## Dependence of the strain normal to the plane of W4Se5S3 (P3m1) on biaxial strain in the (0001) plane

Question: at which biaxial strain in the (0001) plane does the strain normal to the plane of W4Se5S3 (P3m1) reach -0.9 %, within 0.1 %? The answer is obtained from rev-vdW-DF2 calculations in VASP. Calculations are available only at -2, -1, +1 and +2 %.

Run 1: -2 %, result 0.9 %. It is known that a crystal that is stretched in a plane usually gets thinner across it. As the value so far is too high, the search continued with +1 %. The result was -0.4 %.

A straight line through the last two runs reaches the target at about +2.2 %. The nearest available setting is +2 %, which gives -0.9 %. This satisfies the tolerance for the target value -0.9 %, and the search ends after three runs.

All runs described above are listed below in the order in which they were carried out.

```
strain (%)  normal strain (%)
-2                        0.9
1                        -0.4
2                        -0.9
```